Which biaxial strain in the (0001) plane gives AlGa2As3 (P3m1) a density of 4.80 g/cm³, within 0.02 g/cm³? We find out by calculation with PBEsol in GPAW 26.7.0. Only the settings -1.5, 0, +1.5 and +3 % are open to us.

The search starts at 0 %, which gives 4.71 g/cm³. So far the value is too low. We know that stretching a crystal usually lowers its density. The search therefore moves to −1.5 %. The result is 4.81 g/cm³. This meets the target within the tolerance. The search took two runs. An interpolation between runs places exactly 4.80 g/cm³ at about −1.35 %.